Finding the strain along [001] under uniaxial stress that gives WO3 (ReO3 type) the wanted density

Let's find which strain along [001] under uniaxial stress brings the density of WO3 (ReO3 type) to 6.822 g/cm³, within 0.020 g/cm³. The calculations use SevenNet-l3i5 in SevenNet. We can only run the calculation at a fixed set of settings, namely -4.5, -3, -1.5 and 0 %.

At -1.5 %, the first calculation comes out at 6.771 g/cm³. The value so far is too low. We know that stretching a crystal usually lowers its density, so the next setting should lie on the side that corrects this. That points to -3 %, which gives 6.863 g/cm³. The search stops with no setting found. The two neighbours -3 % and -1.5 % bracket the target, 6.822 g/cm³, but both results are outside the tolerance. We report -3 % as the closest, at 6.863 g/cm³, and note that a straight line between the two results reaches the target at about -2.3 %.